We look for the biaxial strain in the (001) plane at which the band gap of Si3Ge3N8 (Cc) reaches 3.10 eV, within 0.03 eV, and answer this with PBE calculations in VASP 6.6.1. At present the workflow accepts just the settings -0.75, 0, +0.75 and +1.5 %.

We begin with a run at +1.5 %, which gives 2.74 eV.

Because the first run starts at the end of the available range and falls short of the target, the search continues only on the remaining side. Setting +0.75 % follows and yields 2.92 eV.

A straight line through the last two runs reaches the target at about 0.00 %. The nearest available setting is 0 %, and it gives 3.09 eV.

The result matches 3.10 eV within the tolerance, and the search stops after three runs.